We want to find, among 11 crystals that contain germanium, one whose band gap is 3.9 eV to within 0.2 eV. Each candidate is calculated in turn with PBEsol in Quantum ESPRESSO 7.5. These calculations start from structures that had already been relaxed with PBE.

For guidance, the table below gives the known mean atomic mass of each candidate.

```
candidate,structure,mean atomic mass (u)
ZrGeO4,Cmmm,38.0
Zr2SiGeO8,I-4,34.3
Ni8Si3Ge,Pm,52.2
MgGeSn2O6,R3,43.0
GeS2,Fdd2,45.6
Si3Ge4Sn,Amm2,61.7
SiGe3O8,P2,31.2
Si4GeC3,P-43m,27.6
NbGeO4,R-3m,38.3
Ta2WSi4Ge2,C2,89.3
SiGeO4,Pmma,27.5
```

The choice is guided by a pattern seen in earlier results for crystals that contain germanium: a higher mean atomic mass mostly comes with a smaller band gap. The search begins with Ni8Si3Ge, at 0.0 eV. Below target. A candidate with a lower mean atomic mass is taken: SiGeO4, mean atomic mass = 27.5 u, giving 3.8 eV. This is the crystal we were looking for, so the search ends here, after two runs.